For Ga5SbAs2P2 (R3m), the biaxial strain in the (0001) plane giving a density of 4.87 g/cm³ within 0.02 g/cm³ is searched for, using PET-OMAD-S as implemented in UPET. The settings considered here are restricted to -3, -1.5, 0, +1.5 and +3 %.

Starting at -1.5 %, the calculation gives 5.11 g/cm³. It is known that stretching a crystal usually lowers its density. With the current value too high, the calculation was therefore repeated at 0 %, which yielded 4.99 g/cm³. A straight line through the last two runs reaches the target at about +1.5 %. The nearest available setting, +1.5 %, gives 4.88 g/cm³. The search ends at +1.5 %, which gives 4.88 g/cm³ and satisfies the target, after three runs.